Which of 17 crystals that contain barium has an elastic constant C33 of 309.68 GPa, within 10.00 GPa? The elastic constant C33 is calculated for one candidate at a time with SevenNet-0 in SevenNet 0.13.0. The candidates and their formation energies, as found in earlier calculations, are these:

| candidate | formation energy (eV/atom) |
|---|---|
| Ba3Ti2SnO9 (P-3m1) | −2.84 |
| BaCaNb2O6 (P4/mmm) | −2.74 |
| BaMnIrAs2 (I-4m2) | −0.63 |
| BaZrS3 (P6_3/mmc) | −1.77 |
| BaSiCO (P3m1) | −0.87 |
| Ba2TaSnO6 (P4/mmm) | −2.59 |
| BaSrPb2O6 (P4/mmm) | −1.69 |
| BaPbI2F2 (R-3m) | −1.97 |
| BaGa5 (P6/mmm) | −0.33 |
| BaZrAl2O6 (P4/mmm) | −2.87 |
| BaTaSbO6 (P312) | −2.48 |
| Ba2ZrNbO6 (P4/mmm) | −3.02 |
| BaNaTa2O6 (P4/mmm) | −2.80 |
| BaSrRu2O6 (P4/mmm) | −1.76 |
| Ba2TeO (R-3m) | −2.03 |
| Ba3Mg2HgB3O9F3 (R3) | −2.73 |
| Ba2LiAlO4 (P4/mmm) | −2.46 |

For crystals that contain barium, previous calculations show a trend: as the formation energy rises, the elastic constant C33 mostly falls. A higher formation energy therefore suggests a lower elastic constant C33.

Starting with BaNaTa2O6, we obtain an elastic constant C33 of 341.87 GPa. To lower the result, we choose Ba2TaSnO6, whose formation energy of −2.59 eV/atom is higher. The calculation gives 152.09 GPa. A straight line through the last two results puts the target at a formation energy of about −2.76 eV/atom. Of the remaining candidates, BaCaNb2O6 comes nearest, with −2.74 eV/atom, and it gives 314.22 GPa. Its value matches the target of 309.68 GPa within the tolerance, so this is the crystal the search looked for.